At which thickness of a film with (110) faces does InSb (zinc blende) have a minimum direct gap of 0.796 eV, within 0.010 eV? This is determined with LDA calculations in GPAW 26.7.0. Crystal structures were relaxed beforehand with r2SCAN. Only the following settings are available for runs: 7, 9.3, 11.6 and 13.9 Å.

Run 1 is at 9.3 Å: 0.760 eV. The first value was too low. A run at 11.6 Å, made to find the direction, gives 0.536 eV.

The last step went the wrong way. The next run, on the other side at 7 Å, gives 0.791 eV. This is close enough to 0.796 eV. The search is complete.

All runs are collected in the following table in the order of execution.

| thickness (Å) | minimum direct gap (eV) |
|---|---|
| 9.3 | 0.760 |
| 11.6 | 0.536 |
| 7 | 0.791 |